Finding a crystal among crystals that contain tellurium that has the wanted transverse speed of sound

Which of these 11 crystals that contain tellurium has a transverse speed of sound of 2.5 km/s, within 0.1 km/s? The transverse speed of sound is calculated with PET-OMAD-S in UPET, one candidate at a time.

We already have the mean atomic mass for all candidates, as shown here:

\begin{tabular}{lrr}
\hline
candidate & structure & mean atomic mass (u) \\
\hline
InTlTe2 & I4/mcm & 144 \\
Zn4Te3S & Cc & 85 \\
GeTe & rock salt & 100 \\
Pb4Te3S & Pm-3m & 155 \\
Zn4TeS3 & P-43m & 61 \\
Zn5TeSe4 & Imm2 & 77 \\
Zn2HgTe2Se & P3m1 & 111 \\
Mg5TeSe4 & Imm2 & 57 \\
SnPbTe2 & R-3m & 145 \\
BaPb3Te4 & Pm-3m & 159 \\
Mg3Zn3TeS5 & P3m1 & 46 \\
\hline
\end{tabular}

Among crystals that contain tellurium, a higher mean atomic mass has mostly gone with a lower transverse speed of sound in earlier results, and the search uses that as a guide. First up is Pb4Te3S. Its transverse speed of sound comes out at 1.6 km/s. Too low. We move to a lower mean atomic mass and try Mg5TeSe4 (57 u), which gives 1.9 km/s. The result is below the target, so the next candidate should have a lower mean atomic mass. Mg3Zn3TeS5, with 46 u, comes out at 2.4 km/s. So this is the crystal we were looking for.